Of 14 crystals that contain indium, one was sought with a maximum zone-centre phonon frequency without LO shift of 1239 cm⁻¹, within 20 cm⁻¹. The maximum zone-centre phonon frequency without LO shift was calculated candidate by candidate, using r2SCAN in the unnamed plane-wave code. The table below records the volume per atom of the candidates, taken from earlier calculations.

| candidate | structure | volume per atom (Å³) |
|---|---|---|
| CuInS2 | P-4m2 | 21.2 |
| GaIn3Se4 | Cmmm | 24.4 |
| In3Te4 | Fd-3m | 34.5 |
| AlGa2InO6 | P-3m1 | 10.6 |
| CuInS2 | R3m | 21.2 |
| InSbAsN | P3m1 | 22.6 |
| Sc2GaIn2N5 | C2/m | 11.5 |
| Al3InP4 | Amm2 | 21.7 |
| GaInB2N4 | P3m1 | 9.5 |
| In2Ni | CdI2 type | 19.2 |
| Y2ScInN4 | Cm | 13.4 |
| Ga3InAs4 | P-43m | 24.1 |
| In2SbAs | I-42d | 31.7 |
| Ti3InN4 | Pm-3m | 10.4 |

Earlier results for crystals that contain indium showed that those with a larger volume per atom mostly had a lower maximum zone-centre phonon frequency without LO shift. This guided the choice of candidates. The first crystal calculated was Al3InP4, with a result of 435 cm⁻¹. Too low, so a crystal with a smaller volume per atom was taken next: Ti3InN4 (volume per atom 10.4 Å³). It gave 638 cm⁻¹. Since the value was too low, the next candidate needed a smaller volume per atom. GaInB2N4, at 9.5 Å³, was run and gave 1243 cm⁻¹. That matched the target of 1239 cm⁻¹ within the tolerance, and the search among crystals stopped here.